Locating a desired value of work function among films with (010) faces that contain silicon

To find which of 12 films with (010) faces that contain silicon reaches a work function of 4.78 eV to within 0.04 eV, candidates were calculated in turn using PBE as implemented in Quantum ESPRESSO 7.5.

Values of the mean nearest-neighbour distance from earlier calculations are available for all candidates and are given in the table.

```
candidate       crystal structure                    film  mean nearest-neighbour distance (Å)
TiSi(010)                    Pnma                   9.1 Å                                2.460
WMoSi4(010)                  Pmmn                  11.8 Å                                2.564
W2MoSi5Ge(010)                 Cm                   6.9 Å                                2.551
NiIrSi2(010)               Pmc2_1                   6.0 Å                                2.300
YNbSi4(010)                  Amm2                   7.3 Å                                2.551
Ti2SiGe(010)                 C2/m                   3.7 Å                                2.625
VSi(010)                     Amm2                  10.5 Å                                2.486
Pt2SiGe(010)               P2_1/m                   7.3 Å                                2.414
ZrTiSi2(010)               Pmc2_1                  10.4 Å                                2.525
Al2WMoSi2(010)                  –  8 Å, Al at the surface                                2.602
CoNiSiGe(010)              Pmn2_1                   5.3 Å                                2.346
Si4GeC3(010)                   Cm                   4.8 Å                                1.914
```

Among films with (010) faces that contain silicon, a larger mean nearest-neighbour distance has in earlier results mostly gone with a smaller work function, which served as a guide in choosing the next candidate.

Starting with Pt2SiGe(010), the calculation gives a work function of 4.69 eV. The result lies below the target, and the search moves to a smaller mean nearest-neighbour distance. For CoNiSiGe(010) (2.346 Å) the calculation yields 4.70 eV. This is too low, so a crystal with a smaller mean nearest-neighbour distance is taken next: NiIrSi2(010), with a mean nearest-neighbour distance of 2.300 Å. It gives 4.80 eV. This crystal is therefore the one that was sought, and the search ended there.